The question here is the pressure at which the shortest interatomic distance of ScAl3 (Cu3Au type) comes to 2.77 Å, within 0.02 Å. It is answered by calculations with PBE in the unnamed plane-wave code. Calculations can be done at -2, -1, 0, 3, 7, 15, 30, 50, 75 and 100 GPa and at no other setting.

The search begins at 100 GPa, with a result of 2.49 Å. It is known that pressure usually brings the atoms closer together. With the current value too low, the search continues at 50 GPa, which yields 2.62 Å. A straight line through the last two runs reaches the target at about -7.7 GPa. The nearest setting available is -2 GPa, which gives 2.93 Å.

By a linear estimate from the last two runs, the target lies at about 24.8 GPa. The next run is at 30 GPa, the nearest available setting, and gives 2.70 Å. The last two runs, joined by a straight line, point to about 20.3 GPa. At 15 GPa, the nearest setting available, the result is 2.78 Å. With this value the target of 2.77 Å is met, and no further run is needed.